**Search over biaxial strain in the (110) plane for a target density in TiAl4Ni15 (P4/mmm)**

Below, the biaxial strain in the (110) plane is varied for TiAl4Ni15 (P4/mmm) until its density lies within 0.010 g/cm³ of 7.456 g/cm³. The calculations were done in UPET 0.3.1 with PET-OMat-S. Keep in mind that runs exist for -0.75, 0, +0.75 and +1.5 % only.

The first run, at +0.75 %, gives 7.532 g/cm³. At this point the result is too high. It is known that stretching a crystal usually lowers its density. The search therefore continues with +1.5 %, and the value becomes 7.455 g/cm³. Since this is within the tolerance, the search is complete.